**Matching a prescribed electron affinity within films that contain silicon**

Among 10 films that contain silicon, one with an electron affinity of 3.36 eV within 0.04 eV is sought. Candidates are calculated one after another using HSE06 in VASP. The calculations start from structures that had already been relaxed with PBEsol.

The table below lists the band gap of each candidate, taken from earlier calculations.

| candidate | crystal structure | film | band gap (eV) |
|---|---|---|---|
| Si3GeSn2(100) | Imm2 | 6.2 Å, H-capped | 1.74 |
| TiPtSi(010) | Pnma | 3.8 Å | 0.22 |
| LaTaSi2O8(100) | I-4m2 | 6.9 Å | 4.73 |
| Cd2Si2SbP3(11-20) | – | 8 Å, Sb at the surface | 0.96 |
| Cd2Si2AsP3(11-20) | – | 8 Å, As at the surface | 1.08 |
| Lu2Si2O7(110) | C2/m | 5.3 Å | 5.19 |
| SiGe3Sn2(010) | Cm | 8.4 Å, H-capped | 1.68 |
| SiGe3(10-10) | P6_3mc | 10.3 Å, H-capped | 1.50 |
| Th5Si5Se4O16(110) | – | 13 Å, Se at the surface | 2.66 |
| SiGe2H(001) | – | 10 Å, H-capped, H at the surface | 1.65 |

Among films that contain silicon, a larger band gap has in earlier results mostly gone together with a smaller electron affinity, and the selection follows this relation.

Calculated first, SiGe2H(001) has an electron affinity of 3.31 eV. This is too low, so a crystal with a smaller band gap is taken next: SiGe3(10-10), whose band gap is 1.50 eV. It gives 3.34 eV. This crystal thus meets the target of 3.36 eV within the tolerance and ends the search after two runs.